**Finding the strain along [100] under uniaxial stress at which ZrHf2TiO8 (I-42m) reaches a chosen transverse strain**

For ZrHf2TiO8 (I-42m), the question is what strain along [100] under uniaxial stress gives a transverse strain of −0.22 %, within 0.05 %. Runs at different settings were calculated in VASP 6.6.1 with PBE. No settings other than -1.6, -0.8, +0.8 and +1.6 % can be used in the calculations.

The search starts at −1.6 %, where the result is 0.77 %. Because a crystal that is stretched in one direction usually shrinks across it, and the value at this point is too high, it makes sense to move to −0.8 %. This run gave 0.36 %. From the last two runs, a straight line would reach the target near +0.33 %. Since the nearest available setting is +0.8 %, the next run uses it and gives −0.24 %. This is within the tolerance of the target, so the search ends here.